## ScAl3O6 (Cm): the share of Al replaced by In that gives the wanted lattice parameter b

At which share of Al replaced by In does the lattice parameter b of ScAl3O6 (Cm) come to 3.14 Å, within 0.02 Å? This is determined with PBEsol in VASP. No settings other than 0, 33.3, 66.7 and 100 % were considered in the runs.

A first run at 33.3 % gives 3.06 Å. As the result is too low and its dependence on the setting is not yet known, 100 % is tried as a second point. It yields 3.26 Å. A linear estimate from the last two runs places the target at about 60 %, so the nearest available setting, 66.7 %, is used. It gives 3.15 Å. This result lies within the tolerance, so no further runs are made.